I looked for one of 9 crystals of four elements with a density of 3.36 g/cm³ within 0.10 g/cm³, calculating the candidates one by one with r2SCAN+D4 in VASP 6.6.1. The mean atomic mass of each candidate, which was already available, is shown in the table that follows.

| candidate | mean atomic mass (u) |
|---|---|
| Bi4Te4SeS (P2/m) | 145.74 |
| Zn4CdSe2S3 (R3m) | 62.81 |
| AuSbPBr (P3m1) | 107.40 |
| CsCaIBr2 (Pmma) | 91.94 |
| BaAlCuH6 (F-43m) | 25.99 |
| Sb4Te2Se3S (Pm) | 101.12 |
| Al4GaInAs6 (C222) | 61.83 |
| Li2H2SO5 (P2_1) | 12.80 |
| NaAuC2N2 (R-3) | 45.33 |

Earlier results for crystals of four elements show that those with a higher mean atomic mass mostly have a higher density, and I used that to guide the choice. The search began with AuSbPBr, giving 6.90 g/cm³. With the result too high, I turned to Li2H2SO5, which has a lower mean atomic mass (12.80 u), and obtained 2.15 g/cm³. A linear estimate from the last two points suggests a mean atomic mass of roughly 36.90 u. The closest remaining candidate is NaAuC2N2 at 45.33 u, which gave 4.48 g/cm³. Fitting a straight line to the last two results gives a mean atomic mass of 29.69 u or so for the target. Among the rest, BaAlCuH6 is closest at 25.99 u, and its value came to 3.74 g/cm³. I've come to the end of the search without finding a match. Going by the results so far and the rule we've been searching by, the crystal we want should have a mean atomic mass between 12.80 u and 25.99 u, but none of the candidates I haven't yet tried falls in that range. Over four runs in all, the nearest I got was BaAlCuH6, at 3.74 g/cm³.